This search looks for a formation energy of -0.45 eV/atom, within 0.07 eV/atom, among 9 crystals that contain tantalum. Each candidate is calculated in turn with PBE in Quantum ESPRESSO. Known values of the mean nearest-neighbour distance, from earlier calculations, are listed for each candidate in the table.

| candidate | structure | mean nearest-neighbour distance (Å) |
|---|---|---|
| TaAlN2 | P-3m1 | 2.10 |
| TaAuN2 | R-3m | 2.09 |
| TaFeSb | half-Heusler | 2.58 |
| LaTaPb2O6 | P4/mmm | 2.26 |
| TaMoCN | Pmm2 | 2.20 |
| TaCuS2 | P6_3mc | 2.31 |
| TaNbO5 | P2_1/m | 1.94 |
| TaV | Cmmm | 2.71 |
| Ta2NbSi6 | C222 | 2.58 |

In earlier results for crystals that contain tantalum, a larger mean nearest-neighbour distance usually accompanies a higher formation energy. Candidates are chosen with this in mind.

TaAlN2 is calculated first. The result is -0.96 eV/atom. The value lies below the target, so we move to a larger mean nearest-neighbour distance. LaTaPb2O6 has 2.26 Å and gives -1.95 eV/atom. Against the rule of thumb, LaTaPb2O6 increases the distance to the target. The mean nearest-neighbour distance is thus not all that counts. Since the value is below the target, we try TaV, with a larger mean nearest-neighbour distance of 2.71 Å. This gives 0.08 eV/atom. This exceeds the target. The next candidate has a smaller mean nearest-neighbour distance. We choose Ta2NbSi6, with 2.58 Å, which yields -0.50 eV/atom. With this result inside the tolerance, the search identifies this crystal and stops.